The question was at which strain along [11-20] under uniaxial stress the mean nearest-neighbour distance of Cu (hcp) reaches 2.5642 Å, within 0.0008 Å. I answered it with MACE-MPA-0 calculations in MACE. For the setting itself, the options are limited to 0, +1, +2 and +3 %.

The first run, at 0 %, gave 2.5702 Å. After the first result came back too high at an end of the range, the search could only go one way. +2 % was next in line and returned 2.5620 Å. The last two runs, joined by a straight line, point to roughly +1.5 %. I used +1 %, the closest available, and it gave 2.5661 Å. Neither of the adjacent settings +1 % and +2 % gets within the tolerance, although 2.5642 Å lies between what they give. The best of them is +1 %, with 2.5661 Å. By linear interpolation the target would be reached at about +1.5 %, which is not one of the available settings.